This search looks among 11 crystals that contain silicon for a density of 5.0 g/cm³ within 0.1 g/cm³. Each candidate is calculated in turn with PBEsol in GPAW. The mean atomic mass is already known for each candidate and is listed below.

```
candidate           mean atomic mass (u)
In6IrSi2O8 (Fm-3m)                  62.7
Zn4SiSnO8 (I-4)                     38.3
Si3Ge9Sn4 (P3m1)                    75.8
TiSi3O8 (P3)                        21.7
TiTaSi2Ge2 (F222)                   71.7
ZrVSiC (R3m)                        45.6
SiGe5Sn2 (Aem2)                     78.6
ZrSi5Ge5C (Cm)                      50.6
Y6Tl2SiC (Fm-3m)                    98.2
YMoSi (P4/nmm)                      71.0
Fe2SiO4 (spinel)                    29.1
```

For crystals that contain silicon, earlier results indicate that density is mostly higher where mean atomic mass is higher. The search uses this to pick candidates. The first candidate is In6IrSi2O8, with a density of 7.1 g/cm³. Too high. Next is Fe2SiO4, whose mean atomic mass of 29.1 u is lower, with a result of 4.9 g/cm³. That matches 5.0 g/cm³ closely enough, so the search stops after two runs.